The task is to find which of 13 crystals that contain cadmium has a band gap of 1.27 eV, within 0.05 eV. The band gap is calculated for one candidate at a time with PBEsol0 in PySCF 2.15.1. The structures used here are those obtained from a relaxation with PBE. The following table gives the known mean atomic mass of each candidate.

| candidate | structure | mean atomic mass (u) |
|---|---|---|
| CdS | wurtzite | 72 |
| Cd2SeS | R3m | 84 |
| CdTe | zinc blende | 120 |
| Cd4SeS3 | Pmm2 | 78 |
| Cd2TeS | P-4m2 | 96 |
| Cd2HgS3 | P3m1 | 87 |
| Cd2HgSe3 | P3m1 | 110 |
| CdTe | wurtzite | 120 |
| ZnCdHg2SeS3 | Pmm2 | 94 |
| CdSe | wurtzite | 96 |
| ZnCdSeS | Pm | 72 |
| Cd2Hg2SeS3 | Pmm2 | 100 |
| CdS | zinc blende | 72 |

For crystals that contain cadmium, previous results indicate that the band gap is mostly smaller when the mean atomic mass is higher. This is used to order the candidates.

1. For Cd2HgS3, the first candidate, the calculation gave 1.61 eV.
2. The result exceeds the target. The next candidate is therefore Cd2Hg2SeS3, whose mean atomic mass is higher at 100 u. Its result was 1.29 eV.

The result matches the target of 1.27 eV, so this is the crystal that was looked for. The search took two runs.